The aim is to find, among 13 crystals of the WC type, a crystal with a lattice parameter c of 4.4377 Å within 0.0700 Å. Candidates are calculated one after another with r2SCAN in GPAW.

The candidates and their known values of the mean atomic mass are given below.

| candidate | mean atomic mass (u) |
|---|---|
| TiS | 40.0 |
| AuPt | 196.0 |
| PtRu | 148.1 |
| YTe | 108.3 |
| MoP | 63.5 |
| VS | 41.5 |
| ZrTe | 109.4 |
| NbN | 53.5 |
| TaCo | 119.9 |
| ZrHf | 134.9 |
| HfSe | 128.7 |
| InAg | 111.3 |
| AlCu | 45.3 |

Among crystals of the WC type, a higher mean atomic mass mostly goes with a larger lattice parameter c, according to earlier results. The search uses this to choose the next candidate. We start with HfSe, which gives 3.6094 Å. The value falls short of the target, so the next choice is PtRu, whose mean atomic mass is higher at 148.1 u. Its result is 4.3927 Å. With this result, the search has found its crystal after two runs.